This page records a search for the strain along [0001] under uniaxial stress that gives SiO2 (P6_222) a transverse strain of 0.7 %, within 0.1 %. All runs were made with LDA in VASP. No settings other than -1.6, -0.8, +0.8 and +1.6 % are accessible for the runs.

At +0.8 %, a value of -0.3 % is found in the first run.

It is known that a crystal that is stretched in one direction usually shrinks across it. With the current value too low, the search was therefore moved to -1.6 %, which gave 0.7 %. The result lies close enough to the target, and no further runs are needed. In total, two runs were made.